Control of band gap in SnO2 (single layer) by strain along the line at right angles to a shortest lattice vector under uniaxial stress

The aim is to find the strain along the line at right angles to a shortest lattice vector under uniaxial stress that brings the band gap of SnO2 (single layer) to 2.81 eV with a tolerance of 0.01 eV. Calculations are carried out at the PBE level in FLEUR. The geometries used here were obtained from earlier relaxations with PBEsol. The search is restricted to the discrete settings -1, 0, +1 and +2 %.

An initial run at 0 % yields 2.88 eV. The value is too high. Since one run alone does not show which way to proceed, a further run is made at +2 %, which yields 2.73 eV. The last two runs, joined by a straight line, indicate a setting of about +0.9 %. The nearest available choice is +1 %, returning 2.81 eV. This value meets the target within the tolerance, and no further calculations are required.